Which of 12 crystals that contain manganese reaches a density of 8.79 g/cm³, within 0.30 g/cm³? To answer this, I computed the density of one candidate at a time with PBEsol in the unnamed plane-wave code. The table below gives the known mean atomic mass of every candidate.

```json
[
  {"candidate": "Mn2Ni3Pt3", "structure": "P4mm", "mean atomic mass (u)": 108.9},
  {"candidate": "Mn2CoRhGe2", "structure": "P-6m2", "mean atomic mass (u)": 69.5},
  {"candidate": "YV3Mn3Ge6", "structure": "P6mm", "mean atomic mass (u)": 64.8},
  {"candidate": "BaMn2Al2", "structure": "I4/mmm", "mean atomic mass (u)": 60.2},
  {"candidate": "Mn3FeNi3Pt", "structure": "P-4m2", "mean atomic mass (u)": 74.0},
  {"candidate": "MnFeNi", "structure": "P3m1", "mean atomic mass (u)": 56.5},
  {"candidate": "Mn3Fe6Si2Ge", "structure": "Immm", "mean atomic mass (u)": 52.4},
  {"candidate": "Mn3AlIr4", "structure": "Im-3m", "mean atomic mass (u)": 120.1},
  {"candidate": "NbMnB2", "structure": "Amm2", "mean atomic mass (u)": 42.4},
  {"candidate": "MnPd3", "structure": "Cu3Au type", "mean atomic mass (u)": 93.5},
  {"candidate": "MnMoB4", "structure": "Pmmm", "mean atomic mass (u)": 32.4},
  {"candidate": "Mn3Co2Ni", "structure": "P4/mmm", "mean atomic mass (u)": 56.9}
]
```

I chose candidates using a trend seen in earlier results for crystals that contain manganese: those with a higher mean atomic mass mostly also have a higher density.

The first candidate was Mn2CoRhGe2, for which I obtained a density of 9.11 g/cm³. That is too high. Moving to a lower mean atomic mass, I calculated BaMn2Al2, whose mean atomic mass is 60.2 u, and found 4.65 g/cm³. A straight line through the last two results puts the target at a mean atomic mass of about 68.8 u. Of the remaining candidates, YV3Mn3Ge6 comes closest, at 64.8 u, and it gave 7.43 g/cm³. The search did not yield a crystal with the target value of 8.79 g/cm³. From the trend in my results and the rule I followed, the mean atomic mass of such a crystal should lie between 64.8 u and 69.5 u, but no candidate that I have not yet computed falls there. The closest was Mn2CoRhGe2, with 9.11 g/cm³.